Looking through crystals that contain tin for a given transverse speed of sound

The question is which of 12 crystals that contain tin reaches a transverse speed of sound of 3.4 km/s within 0.1 km/s. Each candidate gets its own r2SCAN calculation in the unnamed plane-wave code.

Below is the mean nearest-neighbour distance of each candidate, taken from earlier calculations.

```
candidate,mean nearest-neighbour distance (Å)
WSn2 (P6_422),2.90
Ti6AlSnC2 (Fm-3m),2.27
SiSn (P2_1),2.54
Si3Sn (Fmm2),2.42
Sn4S5 (I4/m),2.69
TiSnP2N6 (Imm2),1.71
ZnSnPF (P4/mmm),2.35
Zn2SnO4 (spinel),2.01
HfSnO4 (Cmmm),2.07
CuAuSn2 (P-3m1),2.68
Si7Ge8Sn (F-43m),2.41
SnS (rock salt),2.90
```

The choice is guided by earlier results for crystals that contain tin, where a larger mean nearest-neighbour distance has mostly come with a lower transverse speed of sound.

For Zn2SnO4, the first candidate, I get 2.9 km/s. Too low, so I move to a smaller mean nearest-neighbour distance and pick TiSnP2N6 (1.71 Å). The result is 3.4 km/s. The result is close enough to 3.4 km/s, which makes this the crystal I was after.